GaTe (single layer): biaxial strain in its plane required for a given film height

Task: find the biaxial strain in its plane at which GaTe (single layer) has a film height of 5.40 Å (tolerance 0.01 Å). Method: PBEsol, in GPAW 26.7.0. Runs can be made only at -1, -0.5, 0, +0.5 and +1 %.

The first run is at 0 % and gives 5.45 Å. The result exceeds the target. To find the direction, a second run is made at +1 %, giving 5.40 Å. This is close enough to the target, and the search ends here after two runs.